Calculations with LDA in the unnamed code are used to locate the thickness of a film with (001) faces at which LaYO3 (C2/m) has a mean nearest-neighbour distance of 2.2493 Å, within 0.0008 Å. Calculations are available only at 5.7, 11.4, 17.2 and 22.9 Å.

A first calculation at 11.4 Å yields 2.2459 Å. The result lies below the target. To find out which way to move, a second run is made at 17.2 Å, giving 2.2497 Å. With this result inside the tolerance, the search is complete.